Finding the share of B replaced by C that gives Nb3B2 (P4/mbm) the volume per atom I want

Which share of B replaced by C brings the volume per atom of Nb3B2 (P4/mbm) to 11.98 Å³, within 0.02 Å³, can be answered with PBEsol calculations in the unnamed plane-wave code, and that is what was done here. Only 0, 25, 50, 75 and 100 % are available as settings for the runs.

The first run, at 25 %, gives 12.19 Å³. That is too high, and since a single run does not show which way to go, a second run was made at 50 %, giving 11.98 Å³. This is close enough to the target of 11.98 Å³, and the search ends after two runs.